**Finding the share of In replaced by Al that sets the lattice parameter a of Ga5In3As8 (Cm)**

For Ga5In3As8 (Cm), the share of In replaced by Al is adjusted until the lattice parameter a comes to 13.72 Å, within 0.02 Å. The lattice parameter a is calculated with PBE in VASP. Runs are available only at 0, 33.3, 66.7 and 100 %.

The search starts at 100 %. The result is 13.46 Å.
The starting setting was the most extreme one available. Its value fell short of the target. Settings on the far side do not exist, so the search moved the other way. With 33.3 %, the value is 13.73 Å.
This value lies close enough to the target of 13.72 Å. The search is complete.
An exact value of 13.72 Å would lie at about 35.8 %, by interpolation between the runs.